Among 12 indium-doped crystals, we search for one with a change in volume per atom of 4.61 % within 0.20 %. Candidates are computed one by one using PET-OMat-S in UPET. As a starting point, the table below gives the distance to the site's neighbours of each candidate from earlier calculations.

```
candidate	crystal structure	defect	mean distance to neighbours (Å)
Hf2GeO6	C222	In-doped, cell of 36 atoms	2.04
Mo5SiB2	I4/mcm	In-doped, cell of 32 atoms	2.72
ZnMoO4	P2/c	In-doped, cell of 24 atoms	2.17
Mg3Pb3SeS5	P3m1	In-doped, cell of 48 atoms	2.92
AlSb	zinc blende	In-doped, cell of 32 atoms	2.83
AlGaB2N4	Cm	In-doped, cell of 32 atoms	2.03
Y2Si2O7	C2/m	In-doped, cell of 33 atoms	2.01
Ba2AgSi3	Fddd	In-doped, cell of 24 atoms	2.64
PdSe2	Pa-3	In-doped, cell of 24 atoms	2.85
CaPtB2O6	R-3	In-doped, cell of 40 atoms	2.17
Hg4TeSe3	P3m1	In-doped, cell of 32 atoms	2.79
SnPb3Se4	R-3m	In-doped, cell of 32 atoms	3.04
```

Among indium-doped crystals, a larger distance to the site's neighbours has mostly gone with a smaller change in volume per atom in earlier results. The choice of candidates follows this trend. For In-doped Hg4TeSe3, the first candidate, the calculated change in volume per atom is 0.37 %. Since the value is too low, In-doped Y2Si2O7 is tried next, having a smaller distance to the site's neighbours of 2.01 Å. It yields 4.58 %. Matching the target of 4.61 %, this crystal is the one sought, found after two runs.